In this exercise, the shear modulus of 12 crystals that contain gallium is calculated candidate by candidate with PBE+D3 in SIESTA, until one is found at 36.37 GPa within 1.00 GPa. The table below lists the volume per atom of the candidates, as obtained in earlier calculations.

```
candidate         volume per atom (Å³)
LiGaTe2 (I-42d)                   30.0
Ga3SbAs2 (I-4m2)                  25.6
AlGaSbAs (P3m1)                   26.6
Ga4AsP3 (P-43m)                   21.5
Ga2CdTe4 (I-4)                    32.5
GaAlSb2 (P-4m2)                   29.8
GaInS2 (R3m)                      24.4
AlGa3Sb4 (P-43m)                  29.8
Al3GaSb4 (P-43m)                  29.8
AlGa2InO6 (R3)                    10.4
AlGaSbP (P3m1)                    25.0
Ga3SbP2 (I-4m2)                   23.5
```

Since earlier results for crystals that contain gallium show that a larger volume per atom mostly accompanies a lower shear modulus, we let the volume per atom guide the choice. The first calculation, for Ga2CdTe4, yields a shear modulus of 15.73 GPa. Since the value is too low, the next candidate should have a smaller volume per atom. We choose AlGaSbAs (26.6 Å³), which gives 33.95 GPa. A linear estimate from the last two results places the target near a volume per atom of 25.8 Å³. The closest remaining candidate is Ga3SbAs2, with 25.6 Å³. It yields 35.78 GPa. The result matches the target of 36.37 GPa within the tolerance, so this is the crystal we were looking for.